To identify, among 11 crystals of space group P-3m1, a crystal with a formation energy of −0.346 eV/atom to within 0.070 eV/atom, PBEsol calculations in Quantum ESPRESSO are carried out for one candidate after another. Previous calculations provide the mean nearest-neighbour distance for all of the candidates. These values are given below.

| candidate | mean nearest-neighbour distance (Å) |
|---|---|
| ZnCd2F6 | 2.21 |
| Li2InRhO4 | 1.85 |
| Ti4Al2CO | 2.26 |
| Ti3AsO2 | 2.20 |
| Ti3NO2 | 2.09 |
| Ti3PO2 | 2.19 |
| Cd6SeS5 | 2.71 |
| Au3PdSn4 | 2.78 |
| Ti3Fe6Sn2C | 2.29 |
| Al3CoRh2 | 2.51 |
| Ti3SbO2 | 2.25 |

For crystals of space group P-3m1, previous results indicate that the formation energy tends to be higher when the mean nearest-neighbour distance is larger. This tendency informs which candidate is tried. For Cd6SeS5, the first crystal calculated, the formation energy is −0.549 eV/atom. The value lies below the target, and Au3PdSn4, whose mean nearest-neighbour distance of 2.78 Å is larger, is tried next. The result is −0.300 eV/atom. This is the crystal that was sought, and the search ends after two runs.